# A search over share of Se replaced by S for a chosen band gap of As2Se3 (single layer)

The aim was to find the share of Se replaced by S at which the band gap of As2Se3 (single layer) reached 1.61 eV, within 0.03 eV. This was done with PBEsol calculations in GPAW 26.7.0. The calculations were restricted to the settings 0, 33.3, 50, 83.3 and 100 %, and no other values were accessible.

The first run, at 100 %, gave 1.94 eV. At the outermost setting the value was too high. This left the settings on one side only, and of these 83.3 % was taken next. It gave 1.81 eV. A linear estimate from the last two runs put the target at about 58 %, so the next run was made at the nearest available setting, 50 %. It gave 1.62 eV. This was within the tolerance, and the search ended there.